## Searching crystals of space group R-3m that contain oxygen for a target band gap

The aim was to find, among 9 crystals of space group R-3m that contain oxygen, a crystal whose band gap equals 1.0 eV to within 0.1 eV. Each candidate was calculated in turn using PBE+D3(BJ) in the unnamed plane-wave code. Values of mean nearest-neighbour distance for each candidate, taken from earlier calculations, are listed below.

| candidate | mean nearest-neighbour distance (Å) |
|---|---|
| AgBiO2 | 2.14 |
| SnSb2O4 | 2.34 |
| VAuO2 | 2.15 |
| Nb2Mo2O11 | 1.81 |
| AlCuO2 | 1.88 |
| Ta2W2O11 | 1.82 |
| NiO2 | 1.88 |
| V2Mo2O11 | 1.77 |
| Ta2Mo2O11 | 1.81 |

In previous work on crystals of space group R-3m that contain oxygen, crystals with a larger mean nearest-neighbour distance were found for the most part to have a smaller band gap. This observation informed the order in which candidates were examined. The first candidate, AlCuO2, gave a band gap of 1.9 eV. With the result above the target, the search moved to AgBiO2, whose mean nearest-neighbour distance is larger at 2.14 Å, and obtained 0.9 eV. This crystal thus satisfies the target of 1.0 eV and concludes the search.